## Adjustment of strain along [001] under uniaxial stress toward a set mean nearest-neighbour distance for MgCdTe2 (P4/mmm)

The aim was to find the strain along [001] under uniaxial stress at which the mean nearest-neighbour distance of MgCdTe2 (P4/mmm) reached 2.9678 Å, within 0.0020 Å. Calculations with PBEsol in SIESTA were used. Runs were possible only at -1.5, -1, -0.5 and 0 %.

At -1.5 %, the first run gave 2.9528 Å. The last value came out too low. As stretching a crystal usually moves its atoms apart, the appropriate side was clear, and -0.5 % produced 2.9828 Å.

The last two results, joined by a straight line, pointed to about -1.00 %. The nearest setting was -1 %, which gave 2.9678 Å. The result fell inside the tolerance, so no further runs were made. The search took three runs.